Which biaxial strain in the (100) plane brings the band gap of Mg6ZnCdSe8 (Cmmm) to 0.378 eV, within 0.002 eV? Calculations with LDA, done in SIESTA, settle this. The available settings are -1, -0.5, 0, +0.5 and +1 %. No other setting can be run.

Run 1 is at 0 %. It gives 0.326 eV. The result lies below the target. A second run at −0.5 % is needed to find the direction. It gives 0.379 eV. The target 0.378 eV is met within the tolerance. The search ends here. Interpolation between the runs puts exactly 0.378 eV at about −0.491 %.